We seek the strain along [100] under uniaxial stress for which the minimum direct gap of SiGeO4 (Cmmm) equals 2.720 eV within 0.010 eV. The calculations are done with PBEsol using GPAW 26.7.0. Runs were possible only at the settings -2, -1, 0, +1 and +2 %.

We begin at 0 %. The result is 2.818 eV. The value exceeds the target. A second run at +2 % is needed to find the direction. It yields 2.713 eV.

This value meets the target of 2.720 eV within the tolerance. The search is complete. By interpolation, the setting for exactly 2.720 eV is about +1.87 %.